### Determination of the pressure that yields a target volume per atom in Y (hcp)

The question addressed here is at which pressure the volume per atom of Y (hcp) reaches 32.035 Å³, within 0.300 Å³. It is answered by PBE calculations in Quantum ESPRESSO. Calculations can be carried out only at 0, 2, 4 and 8 GPa.

At 8 GPa, the first calculation yields 28.017 Å³. The current value is too low. It is known that pressure lowers the volume per atom. The search therefore moves to 4 GPa, which yields 30.110 Å³. From a linear estimate based on the last two runs, the target lies at about 0.3 GPa. The next run is therefore made at 0 GPa, the nearest available setting, and gives 32.849 Å³. A straight line through the last two runs reaches the target at about 1.2 GPa. The nearest available setting, 2 GPa, gives 31.377 Å³. Neither 0 GPa nor 2 GPa gives a result within the tolerance, although they are neighbouring settings and the target, 32.035 Å³, lies between their results. The closest result is 31.377 Å³, for 2 GPa. A linear estimate places the target at about 1.1 GPa.